TiO2 (Pnma), volume per atom. Want 10.3 Å³, within 0.1 Å³. Will scan pressure. HSE06 calculations in the unnamed code. We can compute at 0, 5, 10 and 20 GPa and at no other settings.

First run at 0 GPa: 11.4 Å³. 10 GPa is next, because pressure lowers the volume per atom and the value so far is too high. It gives 10.3 Å³. That is within the tolerance. We stop here.